Determination of the thickness of a film with (10-10) faces at which MgTe (wurtzite) attains a specified electron affinity

For MgTe (wurtzite), runs with PBEsol in GPAW 26.7.0 were used to locate the thickness of a film with (10-10) faces that gives an electron affinity of 3.44 eV ± 0.01 eV. Calculations are available only at the following settings: 4, 7.9, 11.9 and 15.8 Å.

The search begins at 7.9 Å, where the result is 3.41 eV.
As the result falls short of the target and its dependence is not yet known, a further run is made at 4 Å. It gives 2.97 eV.
As the previous step increased the distance from the target, the next run is at 11.9 Å, on the opposite side. It yields 3.43 eV.
This value lies within the tolerance of the target, and the search stops after three runs.